Matching a required band gap within crystals of space group I-4

The band gap is to be calculated, candidate by candidate, for 9 crystals of space group I-4 until one matches 2.855 eV within 0.200 eV. All runs use MS2 in VASP 6.6.1. The structures used here were obtained from an earlier relaxation with r2SCAN. For all candidates, the mean atomic mass is available beforehand:

| candidate | mean atomic mass (u) |
|---|---|
| Ni3P | 51.76 |
| Ti2SiGeO8 | 27.04 |
| MgHgGe2As4 | 83.73 |
| AlAgSnTe4 | 109.14 |
| SiGeSn2O8 | 38.84 |
| ZnAgAuGeTe4 | 119.16 |
| Zr2SiGeO8 | 34.26 |
| Hf2SiGeO8 | 48.81 |
| ZnAlGaSe4 | 68.28 |

The choice of the next candidate follows a trend seen in earlier results for crystals of space group I-4: a higher mean atomic mass mostly accompanies a smaller band gap.

For ZnAlGaSe4, the first candidate, the band gap comes out as 2.488 eV.

To raise the result, the search moves to a lower mean atomic mass with Ni3P (51.76 u), which gives 0.000 eV.

The rule of thumb fails for Ni3P, whose result moved away from the target. The mean atomic mass alone does not decide the outcome. Since the value lies below the target, we choose Ti2SiGeO8, a crystal with a lower mean atomic mass (27.04 u). It returns 2.967 eV.

After three runs, this crystal is identified as the one sought.